# Searching films with (10-10) faces for a given electron affinity

I ask which of 15 films with (10-10) faces has an electron affinity of 3.964 eV, within 0.100 eV, and calculate the electron affinity for one candidate at a time with r2SCAN in VASP. The structures used here had been relaxed beforehand with PBEsol, not with the method of the calculations themselves. Earlier calculations give the following values of band gap for the candidates.

```
candidate          crystal structure                    film  band gap (eV)
ZnS(10-10)                         –  10 Å, S at the surface          2.874
Rb2LiRhCl6(10-10)              P-3m1                  17.9 Å          2.074
SiGe5C6(10-10)                  P31m                  14.3 Å          0.378
BeO(10-10)                  wurtzite                  18.7 Å          6.504
CaLiP(10-10)                   P-62m                  18.0 Å          1.312
MgS(10-10)                    P6_3mc                   3.5 Å          4.150
SiGe(10-10)                 wurtzite        16.9 Å, H-capped          0.860
Sc5AlN6(10-10)                  P31m                   5.4 Å          1.244
InSb(10-10)                 wurtzite                  15.9 Å          0.726
K2Sn2AsP(10-10)                    –   7 Å, P at the surface          0.512
KMgSb(10-10)                  P6_3mc                   8.3 Å          1.143
InN(10-10)                  wurtzite                   6.1 Å          0.784
Ge3Sn(10-10)                   P-3m1        14.4 Å, H-capped          0.390
BN(10-10)                   wurtzite                  11.0 Å          4.367
Li3P(10-10)                 P6_3/mmc                  14.6 Å          0.557
```

The choice is guided by a trend seen earlier for films with (10-10) faces. Where the band gap is larger, the electron affinity is mostly smaller.

Beginning with BeO(10-10), I get 0.922 eV. The result stays under the target, so the next candidate should have a smaller band gap. For CaLiP(10-10), with 1.312 eV, I get 1.635 eV. Since the result lies below the target, I choose a candidate with a smaller band gap. It is SiGe5C6(10-10) (0.378 eV), and the result is 4.227 eV. From the last two results, a straight line points to a band gap of about 0.473 eV. I take K2Sn2AsP(10-10), whose band gap of 0.512 eV is the closest remaining, and get 2.618 eV. The value falls short of the target. Next comes Ge3Sn(10-10), with a smaller band gap of 0.390 eV, and it gives 3.968 eV. With this result the crystal matches the target, and I stop.